The aim is to find the biaxial strain in the (10-10) plane at which PtIr (R-3m) has a density of 21.18 g/cm³, to within 0.05 g/cm³. The runs use MACE-MPA-0 in MACE 0.3.16. Only a fixed set of settings can be run here: -1.5, 0, +1.5 and +3 %.

At 0 %, the result is 21.56 g/cm³.

We are too high at the moment. Since stretching a crystal usually lowers its density, +1.5 % is the sensible next step. It comes out at 21.20 g/cm³. Close enough to the target of 21.18 g/cm³. The search ends after two runs.